We calculate the density of Ti4VCN4 (Immm) with MACE-MPA-0 in MACE at several values of the biaxial strain in the (001) plane until it equals 5.53 g/cm³ within 0.01 g/cm³. The search is restricted to the settings -1.6, -0.8, 0, +0.8 and +1.6 %.

A first run at 0 % yields 5.47 g/cm³. Value too low. Since stretching a crystal usually lowers its density, next: -0.8 %, giving 5.53 g/cm³. The result is close enough to 5.53 g/cm³, so the search is complete after two runs.